A target minimum direct gap among crystals that contain sulfur

For 10 crystals that contain sulfur, the minimum direct gap is calculated with PBE+D3 in GPAW, candidate by candidate, until one reaches 0.747 eV within 0.030 eV. The crystal structures were relaxed beforehand with a different method, PBE+D3(BJ). The known mean atomic mass of the candidates is as follows.

| candidate | mean atomic mass (u) |
|---|---|
| GaInSeS (R3m) | 74 |
| InS (R3m) | 73 |
| Al4Se3S (P3m1) | 47 |
| In2SeS (Cm) | 85 |
| Sn2SeS3 (Cm) | 69 |
| BiSbS3 (R3m) | 85 |
| GaInSeS (P-6m2) | 74 |
| Ga2SeS (P-3m1) | 63 |
| CdSnS2 (R3m) | 74 |
| Sn3Se5S (R3) | 87 |

Among crystals that contain sulfur, a higher mean atomic mass mostly goes with a smaller minimum direct gap, according to earlier results. This guides the choice of candidates. First calculated is CdSnS2. Its minimum direct gap comes out as 0.671 eV. The result lies below the target. Next is InS, whose mean atomic mass of 73 u is lower, and the calculation gives 0.734 eV. This crystal is the one that was looked for, and the search ends after two runs.